# Finding a crystal with a set minimum direct gap among crystals that contain lead

The aim is to find, among 12 crystals that contain lead, a crystal with a minimum direct gap of 1.68 eV, to within 0.09 eV. Each candidate is calculated in turn with PW91 in Quantum ESPRESSO. Structures had been relaxed with PBE prior to these runs. The mean atomic mass is already known for each candidate, as listed below.

```
candidate	structure	mean atomic mass (u)
ZnPbS2	P3m1	84
Si3Pb2C5	P3m1	56
PtPbBr6	R-3m	110
CdPb6Te5Se2	R3m	154
PbS	rock salt	120
CdPbS2	R3m	96
PbBPF10	P-62m	34
HfTiPb2O6	P4mm	74
PtPbF6	R-3m	65
ZnPbTeSe	P3m1	120
CdPb4Se5	I-4m2	134
Rb2SrPbBr6	P2_1/c	95
```

Among crystals that contain lead, a higher mean atomic mass has mostly gone with a smaller minimum direct gap in earlier results. This guides which candidate I try next. Starting with ZnPbTeSe, I obtain 0.93 eV. Below the target, so the next candidate should have a lower mean atomic mass. CdPbS2, at 96 u, gives 1.51 eV. From a straight line through the two latest results, the target lies near a mean atomic mass of 89 u. ZnPbS2, with 84 u, is closest and gives 1.68 eV. This crystal meets the target, which ends the search after three runs.